Aim of this series: pick out, from 13 crystals of four elements, a crystal with a volume per atom of 25.8 Å³ within 0.7 Å³, calculating one candidate at a time with r2SCAN+rVV10 in the unnamed plane-wave code.

Listed below is the mean atomic mass of each candidate, known in advance.

\begin{tabular}{lr}
\hline
candidate & mean atomic mass (u) \\
\hline
MgGe4SnO6 (Pmm2) & 44 \\
NbSn2BiO6 (Pmm2) & 64 \\
Ga3GeBiTe7 (P3m1) & 115 \\
SrCuSO (Cmcm) & 50 \\
Ba2CaWO6 (I4/m) & 59 \\
Sc3SbTe3Se3 (Pm) & 88 \\
BaSrTi2O6 (P4mm) & 42 \\
InAg4Sn2Sb (I4/mmm) & 113 \\
Ba4SrZr5O15 (Cmmm) & 53 \\
MoSnSe2S2 (P3m1) & 73 \\
Li2WPbO6 (P4/m) & 50 \\
Ti2VCN2 (P3m1) & 31 \\
SnBiSbTe4 (R-3m) & 137 \\
\hline
\end{tabular}

Previous results for crystals of four elements had shown that the volume per atom was mostly larger where the mean atomic mass was higher. This was used to pick candidates.

Run 1 was on BaSrTi2O6. The volume per atom came to 12.3 Å³. The last result was below the target. Next was Sc3SbTe3Se3, chosen for its higher mean atomic mass of 88 u, and it gave 28.0 Å³. The last two results, joined by a straight line, placed the target near a mean atomic mass of 82 u. The nearest candidate left, MoSnSe2S2 at 73 u, was run next and gave 21.6 Å³. Stopped the search after three runs. The results and the search rule placed the mean atomic mass of the wanted crystal between 73 u and 88 u. No remaining candidate had a mean atomic mass in that range. The closest was Sc3SbTe3Se3, with 28.0 Å³.